Determination of the biaxial strain in the (001) plane at which InAg6Sn (P4/mmm) attains a specified volume per atom

Calculations with PBEsol, carried out in the unnamed plane-wave code, were used to determine the biaxial strain in the (001) plane at which the volume per atom of InAg6Sn (P4/mmm) equals 17.7 Å³ within 0.1 Å³. Calculations are available only at the following settings: -4.5, -3, -1.5 and 0 %.

The search begins at 0 %, where the result is 18.0 Å³. As stretching a crystal usually gives it more volume, and the value obtained so far was too high, the search continued with -3 %. The result was 17.6 Å³. The result is close enough to 17.7 Å³, so no further runs are needed. The search took two runs.